Among 9 crystals that contain strontium, I looked for one with a volume per atom of 17.86 Å³, within 0.50 Å³, calculating the volume per atom with LAK in VASP for one candidate at a time.

The known values of mean atomic mass for the candidates are these:

| candidate | mean atomic mass (u) |
|---|---|
| SrSnO3 (R-3c) | 51 |
| Sr2MoO4 (I4/mmm) | 48 |
| Sr2AlSbO6 (Fm-3m) | 42 |
| BaSrPt10 (P6/mmm) | 181 |
| SrHf2PbO6 (Pmm2) | 75 |
| SrAl2In2 (Imm2) | 74 |
| Sr4Se3S (Pm-3m) | 77 |
| SrLi4P2 (R-3m) | 25 |
| SrPd2As2 (I4/mmm) | 90 |

Earlier results for crystals that contain strontium show that those with a higher mean atomic mass mostly have a larger volume per atom. I used this to guide the choice of candidates.

The first calculation, for SrPd2As2, gave 20.84 Å³.

Since this exceeds the target, I turned to a crystal with a lower mean atomic mass, namely SrAl2In2 (74 u), and obtained 26.24 Å³.

Contrary to the rule of thumb, SrAl2In2 moved the result away from the target. The mean atomic mass clearly does not decide the matter alone, and the search went on. As the value was too high, I moved to SrLi4P2, whose mean atomic mass of 25 u is lower. It gave 17.87 Å³.

That result identifies the crystal I was looking for, and no further candidates were examined.